We ask at which pressure the density of YNi2B2C (I4/mmm) reaches 6.194 g/cm³, within 0.010 g/cm³. PBE calculations in VASP 6.6.1 answer this. Calculations are available only at 0, 3, 6 and 9 GPa.

Run one uses 0 GPa and gives 6.095 g/cm³.

Because pressure raises the density, a result that is too low points to 3 GPa. That setting gives 6.193 g/cm³. This value is close enough to 6.194 g/cm³. The search is complete after two runs.